Which of 14 crystals of four elements has an effective electron mass of 1.3 mₑ within 0.1 mₑ? Candidates are calculated one at a time with PBEsol in the unnamed plane-wave code.

For each candidate, minimum direct gap is already available from earlier calculations:

```
candidate   structure  minimum direct gap (eV)
AlPSe2S2           C2                      1.6
ZnCd3HgS5          Cm                      0.7
Li2GaBO4         C2/m                      3.6
Mg2Zn3SeS4      I-4m2                      2.3
LaLuAl2O6       P-3m1                      3.6
LuSc2AlO6       P-6m2                      3.6
K2TaBiO6        Fm-3m                      0.7
MgHfTa2O8          P2                      4.0
BaHfSn2O7        Imma                      2.2
KNbWO6           Imma                      3.0
RbScSeO          Pmm2                      0.6
Al3GaInAs5        R3m                      0.5
Y2AlGa2N5       I-4m2                      1.3
CsAgMoS4        F-43m                      1.8
```

Within crystals of four elements, earlier results link a larger minimum direct gap to a larger effective electron mass in most cases. The selection relies on this. LuSc2AlO6 is calculated first. Its effective electron mass is 0.6 mₑ. Since the value falls short of the target, MgHfTa2O8 is chosen next for its larger minimum direct gap of 4.0 eV. Result: 1.2 mₑ. This crystal is the one sought. The search is complete.